**Finding the pressure that gives Se (C2/m) a chosen maximum zone-centre phonon frequency without LO shift**

For Se (C2/m), I searched for the pressure that gives a maximum zone-centre phonon frequency without LO shift of 145 cm⁻¹ within 5 cm⁻¹, using calculations with rVV10 in the unnamed code. My calculations are limited to the settings 0, 1, 2, 3 and 4 GPa.

The first calculation was at 1 GPa, and the result was 211 cm⁻¹. Since the result was too high and a single run did not show the direction, I ran a second calculation at 2 GPa, which gave 189 cm⁻¹. From a linear estimate based on the last two runs, the target should be at about 4.0 GPa. I ran the closest available setting, 4 GPa, and got 145 cm⁻¹. That is close enough to the target of 145 cm⁻¹, and the search ended after three runs.